### Worked example: which of the crystals that contain arsenic has the wanted Debye temperature

The task is to find, among 11 crystals that contain arsenic, a crystal with a Debye temperature of 341.0 K, within 20.0 K. The Debye temperature is computed for one candidate after another, using MACE-MPA-0 in MACE 0.3.16.

We already have the mean atomic mass for each crystal. It is shown in the table.

```
candidate             mean atomic mass (u)
VFeAs2 (Pmn2_1)                      64.16
AlIn3SbAs3 (R3m)                     89.75
Li3GaMo2As2O14 (P-1)                 29.83
GaBAsP (R3m)                         46.61
CuGeAsSe (R3m)                       72.52
Li2TaAsO6 (R3)                       36.57
LaAs (rock salt)                    106.92
Mg2Sb3AsO12 (Cmm2)                   37.82
AlSb3As2P2 (Pm)                      75.51
Al3InAs2N2 (P3m1)                    46.70
AlB3Sb2As2 (Pm)                      56.60
```

For crystals that contain arsenic, earlier results link the mean atomic mass to the Debye temperature. A higher mean atomic mass mostly comes with a lower Debye temperature. The search follows this trend. A first calculation for AlSb3As2P2 yields a Debye temperature of 197.7 K. This is too low. So we choose a crystal with a lower mean atomic mass: Al3InAs2N2, with 46.70 u. It gives 332.1 K. This lies within the tolerance. The search therefore stops at this crystal.